## Effective hole mass of crystals of three elements: selection of a candidate

The aim is to find which of 11 crystals of three elements has an effective hole mass of 0.4 mₑ, within 0.1 mₑ. The effective hole mass is calculated for one candidate at a time with PBE in Quantum ESPRESSO 7.5. From earlier calculations, the band gap of each candidate is known. The values are given in the following table.

```
candidate,structure,band gap (eV)
Mg3Ga2N4,C2/c,1.4
Al5GaN6,R3,3.6
SiGeO4,P6_3,4.2
SrZrO3,I4/mcm,3.7
CsInI2,P-3m1,2.4
Al6GaP7,R3m,1.6
Cd4HgS5,R3m,0.5
Li6Br3N,I4/m,2.2
Ge2SiN4,P2_1/m,2.7
Sr4SeO3,Pm-3m,2.6
ZrGeO4,P2_1/c,2.4
```

Among crystals of three elements, a larger band gap has mostly gone together with a larger effective hole mass in earlier results, and the choice was made accordingly.

For the first candidate, SiGeO4, the result is 2.2 mₑ.

Because the result is too high, Al6GaP7 is calculated next, as its band gap of 1.6 eV is smaller. It gives 0.3 mₑ.

The search ends here, as this crystal fits the target. In total, two runs were made.